## Pressure as a control on the lattice parameter c of WMoO6 (P4/mmm)

We ask at which pressure the lattice parameter c of WMoO6 (P4/mmm) reaches 7.4723 Å, within 0.0060 Å, and answer this with calculations using r2SCAN in the unnamed code. We restrict the runs to 0, 3, 6 and 12 GPa, and no intermediate settings are computed.

We begin at 0 GPa and obtain 7.5865 Å. The search now has a value that is too high. Because pressure usually shortens the lattice parameters, it turns to 6 GPa, and this run produces 7.5274 Å. The two most recent runs define a straight line that meets the target at about 11.6 GPa. The run at 12 GPa, the nearest available setting, gives 7.4742 Å. The value now falls within the tolerance, which ends the search after three runs.